For In2SbI (P6_3mc), we look for the biaxial strain in the (0001) plane that brings the band gap to 0.639 eV, within 0.010 eV. The runs are done with LDA in GPAW 26.7.0 with local orbitals. Before these calculations, all structures were relaxed with a different method, PBE+D3(BJ). Runs can only be done at -1, 0, +1 and +2 %. Nothing in between is available.

We start at -1 % and obtain 0.344 eV. Run 1 was at an end of the available range. The value was too low. The search continues on the one remaining side. Setting 0 % gives 0.473 eV. A straight line through the last two runs reaches the target at about +1.3 %. The nearest available setting is +1 %, which gives 0.594 eV. The last step went the right way but not far enough, so the next run is at +2 %. It gives 0.638 eV. That is close enough to the target of 0.639 eV, so the search stops here after four runs.